**Searching crystals that contain aluminium for a crystal with the effective hole mass I need**

The question is which of 8 crystals that contain aluminium has an effective hole mass of 2.5 mₑ, within 0.1 mₑ. The effective hole mass is calculated for one candidate at a time with PBE in the unnamed plane-wave code.

The table below lists the minimum direct gap for each candidate, taken from earlier calculations.

| candidate | minimum direct gap (eV) |
|---|---|
| GaAlSb2 (Pmn2_1) | 0.452 |
| AlGa5P6 (R3) | 1.395 |
| Al6Sb3AsP2 (Cm) | 0.376 |
| Y2Sc3Al2InN8 (Pmm2) | 0.737 |
| AlGaAg2Se4 (I-4) | 0.647 |
| LaLuAl2O6 (I-42m) | 3.881 |
| MgAlInO4 (R3m) | 2.689 |
| LaScAl2O6 (P2_1/c) | 3.855 |

Among crystals that contain aluminium, earlier results indicate that a larger minimum direct gap usually goes with a larger effective hole mass. That trend is used to guide the search.

First up is GaAlSb2, with a result of 0.1 mₑ. The result is too low, so a crystal whose minimum direct gap is larger comes next. That is LaScAl2O6 (3.855 eV), which gives 2.5 mₑ. This is the one we were after, which ends the search after two runs.